We searched 11 crystals of space group C2/c for a band gap of 2.7 eV within 0.2 eV, running PBE0@PBE in GPAW on one candidate at a time. Structural relaxation had been done separately, with r2SCAN.

The mean atomic mass was already known for each candidate and is listed below.

```
candidate  mean atomic mass (u)
YTaO4                        56
Al4CdO7                      28
SiO2                         20
CaMgSi2O6                    22
Sr3Si2P4                     49
KSbS2                        56
Sr3Si2Sb4                    90
CsAlS2                       56
Sr3Si2As4                    69
Nb2O5                        38
NaMgAlSe3                    52
```

We relied on a trend seen earlier for crystals of space group C2/c, where those with a higher mean atomic mass mostly had a smaller band gap.

The band gap of Al4CdO7, the first candidate, was 5.6 eV. Too high: the next choice was NaMgAlSe3, whose mean atomic mass was higher at 52 u. The result was 2.8 eV. This was the crystal being looked for, and the search ended there.